The biaxial strain in the (001) plane at which MgAg (CsCl type) has a mean nearest-neighbour distance of 2.9107 Å (tolerance 0.0020 Å) is determined from a series of PW91 calculations with GPAW. Calculations are available only at -1.5, 0, +1.5 and +3 %.

At 0 %, the calculation yields 2.8848 Å. It is known that stretching a crystal usually moves its atoms apart. As the value so far is too low, the search continued with +3 %. The result was 2.9120 Å. This satisfies the tolerance for the target value 2.9107 Å, and the search ends after two runs. Interpolation between the runs puts the exact value of 2.9107 Å at about +2.86 %.